Among 10 crystals that contain cobalt, one with a formation energy of −0.69 eV/atom is sought. The tolerance is 0.04 eV/atom. Calculations use PBEsol in SIESTA and cover one candidate per run.

The mean atomic mass is available for all candidates. The table shows it.

```json
[
  {"candidate": "Co2NiCu", "structure": "Cm", "mean atomic mass (u)": 60.03},
  {"candidate": "MnCoC2O6", "structure": "R-3", "mean atomic mass (u)": 23.39},
  {"candidate": "ZrCo6Si6", "structure": "P6/mmm", "mean atomic mass (u)": 47.18},
  {"candidate": "CoPd3Si8", "structure": "Cmmm", "mean atomic mass (u)": 50.24},
  {"candidate": "Mn4CoNiCu2Sb4", "structure": "I-42m", "mean atomic mass (u)": 79.29},
  {"candidate": "MnFe2Co", "structure": "P4/mmm", "mean atomic mass (u)": 56.39},
  {"candidate": "CoCu", "structure": "CsCl type", "mean atomic mass (u)": 61.24},
  {"candidate": "Mn4Co3Pd", "structure": "P4/mmm", "mean atomic mass (u)": 62.87},
  {"candidate": "Mn3Co2NiGe6", "structure": "Cmmm", "mean atomic mass (u)": 64.76},
  {"candidate": "Co3Au3Ru2", "structure": "P4mm", "mean atomic mass (u)": 121.23}
]
```

For crystals that contain cobalt, earlier results link the mean atomic mass to the formation energy. A higher mean atomic mass mostly means a higher formation energy. Candidates are chosen accordingly.

The first calculation is for Mn3Co2NiGe6. The result is −0.17 eV/atom. Too high. The next pick is ZrCo6Si6, whose mean atomic mass is lower, at 47.18 u. It gives −0.69 eV/atom. The tolerance is met. This crystal is the result of the search.